Finding the biaxial strain in the (100) plane that gives Sc2TeS2 (Immm) the wanted volume per atom

Question: at which biaxial strain in the (100) plane does Sc2TeS2 (Immm) reach a volume per atom of 25.2 Å³, to within 0.1 Å³? The answer comes from PET-OMAD-S calculations run in UPET. Keep in mind that results exist only at 0, +1.5, +3 and +4.5 %.

The first run, at 0 %, gives 24.1 Å³. So far the result is too low. We know that stretching a crystal usually gives it more volume, so the search moves to +1.5 %. That run gives 24.7 Å³. A straight line through the last two runs reaches the target at about +2.8 %. The nearest available setting is +3 %, which gives 25.2 Å³. This is close enough to the target of 25.2 Å³, and the search ends after three runs.

All runs mentioned so far are collected below, in the order they were carried out.

```
strain (%)  volume per atom (Å³)
0                           24.1
1.5                         24.7
3                           25.2
```